## Tuning the mean nearest-neighbour distance of SiSn2C (R3m) by pressure

For SiSn2C (R3m), the mean nearest-neighbour distance should reach 2.0924 Å, give or take 0.0010 Å. The setting varied is the pressure, and each run uses LDA in CP2K. Runs are available only at the following settings: 0, 2, 4 and 6 GPa.

The first calculation is done at 0 GPa and comes out at 2.1218 Å. Going to 2 GPa is the natural next step, because the value is too high and pressure usually brings the atoms closer together. The run at 2 GPa gives 2.1109 Å.

Drawing a straight line through the last two results puts the target near 5.4 GPa. The closest setting on offer is 6 GPa, and it gives 2.0918 Å. The result lies within the tolerance, and the search is finished.